**Search for a specified lattice parameter a among crystals of space group R3m that contain selenium**

Among 12 crystals of space group R3m that contain selenium, a crystal with a lattice parameter a of 4.095 Å within 0.020 Å is sought. The lattice parameter a is obtained for one candidate after another from SevenNet-0+D3(BJ) calculations in SevenNet 0.13.0. The mean atomic mass of each candidate is already known and is listed below.

```
candidate    mean atomic mass (u)
Sc2Sb2Te5Se                105.04
Zn5Te3Se2                   86.76
WSeS                        98.29
In4TeSeS2                   91.25
BiSb3Te3Se3                119.40
Sb2As2Te5Se                111.03
Bi2Sb2Te5Se                137.85
Al2SeS                      41.25
AlHgAsSe                    95.37
Ga4TeSeS2                   68.70
Al4TeSeS2                   47.33
ZnAlAsSe                    61.56
```

Earlier results for crystals of space group R3m that contain selenium show that those with a higher mean atomic mass mostly have a larger lattice parameter a. This guides the choice of the next candidate. The first candidate is ZnAlAsSe, whose lattice parameter a comes out as 4.001 Å. The result lies below the target, so Ga4TeSeS2 is taken next because of its higher mean atomic mass of 68.70 u. It gives 3.741 Å. Against the expected tendency, Ga4TeSeS2 gives a result further from the target. The mean atomic mass evidently does not determine the outcome on its own, and the search proceeds. To raise the result, the next crystal has a higher mean atomic mass: Sc2Sb2Te5Se, at 105.04 u. Its calculation gives 4.070 Å. Using a linear estimate from the last two results, the target corresponds to a mean atomic mass of about 107.80 u. Sb2As2Te5Se is closest with 111.03 u, and its calculation yields 4.096 Å. The crystal sought has thus been found after four runs.